The question considered here is which strain along [100] under uniaxial stress gives In2Ge2O7 (C2/m) a volume per atom of 13.451 Å³, to within 0.005 Å³. It is answered with PET-OMat-S calculations carried out in UPET 0.3.1. The set of settings at which calculations were possible is limited to -1.6, -0.8, 0, +0.8 and +1.6 %.

The starting point is −1.6 %, for which the calculation returns 13.440 Å³.

Given that the present result is too low, and given that stretching a crystal usually gives it more volume, the appropriate next setting is −0.8 %. It gives 13.465 Å³.

Between the adjacent settings −1.6 % and −0.8 % the result passes the target of 13.451 Å³, but neither lies within the tolerance. The nearest result is that of −1.6 %, namely 13.440 Å³. By linear interpolation, the target would be reached at about −1.25 %.